Which biaxial strain in the (001) plane gives LaRh2As2 (P4/nmm) a mean nearest-neighbour distance of 2.6277 Å, within 0.0004 Å? This is determined with r2SCAN in VASP. The available settings are limited to -1.5, -0.75, 0, +0.75 and +1.5 %.

First run at 0 %: 2.6357 Å. The current value is too high. It is known that stretching a crystal usually moves its atoms apart. The next setting is therefore -1.5 %, giving 2.6275 Å. The result is within the tolerance, and the search stops. Exactly 2.6277 Å lies at about -1.463 %, by interpolation between runs.